**The share of P replaced by Sb required for a set mean nearest-neighbour distance in GaInP2 (R3m)**

Problem: find the share of P replaced by Sb for which the mean nearest-neighbour distance of GaInP2 (R3m) equals 2.41 Å within a tolerance of 0.01 Å. Calculations use PET-MAD-S 1.6 in UPET 0.3.1. Consider only 0, 25, 50, 75 and 100 %, since runs at any other setting are not possible here.

At 100 %, the calculation yields 2.70 Å. The first value is too high, and it was obtained at an end of the range. Only one direction is left. Setting 75 % gives 2.63 Å. The change was in the right direction but insufficient. Continuing to 50 % gives 2.56 Å. We proceed further, to 25 %, because the previous step fell short. It gives 2.48 Å. Drawing a straight line through the last two results puts the target near 3 %. The closest setting available is 0 %. It gives 2.41 Å. This meets the target of 2.41 Å within the tolerance. The search ends after five runs.